### A target work function among films with (100) faces

The task is to identify which of 11 films with (100) faces reaches a work function of 3.38 eV within 0.07 eV. Calculations with PBE in the unnamed code treat one candidate at a time. The table below lists the mean nearest-neighbour distance of every candidate, taken from earlier calculations.

| candidate | crystal structure | film | mean nearest-neighbour distance (Å) |
|---|---|---|---|
| TiAl3(100) | I4/mmm | 5.8 Å | 2.757 |
| LuMnCoSi2(100) | I-4m2 | 3.9 Å | 2.414 |
| SrCa5(100) | C2/m | 6.5 Å | 3.786 |
| PdPtGe2(100) | Pmn2_1 | 3.7 Å | 2.549 |
| YSc4N5(100) | C2/m | 4.7 Å | 2.031 |
| WAs2(100) | C2/m | 16.0 Å | 2.573 |
| Mn3Fe3Ge8Sn4(100) | – | 9 Å, Sn at the surface | 2.531 |
| La4BiSb(100) | I4mm | 4.7 Å | 3.248 |
| HfTi2(100) | C2/m | 21.2 Å | 2.885 |
| In4CuAg(100) | I422 | 13.8 Å | 2.809 |
| LaIrGe3(100) | I4mm | 11.2 Å | 2.599 |

For films with (100) faces, earlier results indicate that the mean nearest-neighbour distance and the work function mostly move in opposite directions: a larger mean nearest-neighbour distance tends to accompany a smaller value of work function. The choice of candidates follows this. The search starts with YSc4N5(100), whose work function comes out as 3.81 eV. To bring the value down, the next candidate is LuMnCoSi2(100), with a larger mean nearest-neighbour distance of 2.414 Å. Its result is 4.01 eV. With LuMnCoSi2(100), the result moved away from the target. The mean nearest-neighbour distance is therefore not all that counts, and further candidates are needed. Because the result is too high, In4CuAg(100) is calculated next. Its mean nearest-neighbour distance of 2.809 Å is larger, and it yields 3.94 eV. The result lies above the target. The search therefore moves to HfTi2(100), whose mean nearest-neighbour distance is larger at 2.885 Å, and obtains 3.42 eV. This crystal fulfils the condition, which concludes the search.